Find the share of Pd replaced by Cu that brings the lattice parameter c of Co4Pd3 (C2/m) to 6.323 Å within 0.002 Å. Calculations use PBEsol in the unnamed code. Restrict the search to 0, 6.67, 11.11 and 16.67 %, since these are the only settings at which runs can be carried out.

The first run, at 0 %, gives 6.366 Å. The first run, at the outermost setting, gave a value that is too high. With that, the search can only move in one direction. Next comes 6.67 %, with a result of 6.351 Å. A straight line through the last two runs reaches the target at about 19.1 %. The nearest available setting is 16.67 %, which gives 6.322 Å. This is within the tolerance of the target, so the search ends here.